The goal is to find, among 13 films with (001) faces, one with an electron affinity of 3.499 eV to within 0.200 eV. We compute the electron affinity candidate by candidate, using WC in SIESTA.

Here is the band gap for every candidate, taken from earlier calculations:

| candidate | crystal structure | film | band gap (eV) |
|---|---|---|---|
| CrO2(001) | P4_2/mnm | 5.8 Å | 0.587 |
| LaNbO4(001) | I4_1/a | 8.6 Å | 3.729 |
| HfTiSeO3(001) | – | 7 Å, Se at the surface | 1.281 |
| PbSe(001) | – | 9 Å, Pb at the surface | 0.789 |
| CdSb(001) | Pbca | 4.3 Å | 1.139 |
| Ba2PbSe3(001) | – | 9 Å, Ba at the surface | 1.303 |
| Mg2PbSe3(001) | – | 9 Å, Mg at the surface | 0.309 |
| Ba2SnO4(001) | I4/mmm | 6.7 Å | 2.657 |
| PbS(001) | rock salt | 18.0 Å | 0.952 |
| MgO(001) | – | 10 Å, Mg at the surface | 3.995 |
| CO2(001) | P4_12_12 | 9.9 Å | 5.231 |
| WPbO4(001) | I4_1/a | 11.9 Å | 2.926 |
| BaO(001) | rock salt | 11.0 Å | 2.132 |

So for films with (001) faces, earlier results say the band gap and the electron affinity mostly move in opposite directions. A larger band gap tends to mean a smaller electron affinity, and we pick on that basis.

The search opens with Ba2PbSe3(001), with an electron affinity of 2.369 eV.

The result lies below the target. The next candidate therefore has a smaller band gap, namely Mg2PbSe3(001) at 0.309 eV, and gives 4.708 eV.

Drawing a straight line through these two points, the target falls near a band gap of 0.823 eV. Closest among the remaining crystals is PbSe(001) (0.789 eV), which gives 3.748 eV.

From a straight line through the last two results, we'd want a band gap around 0.914 eV. That points to PbS(001) (0.952 eV), with a result of 3.495 eV.

Here we have it: this crystal is the one we wanted.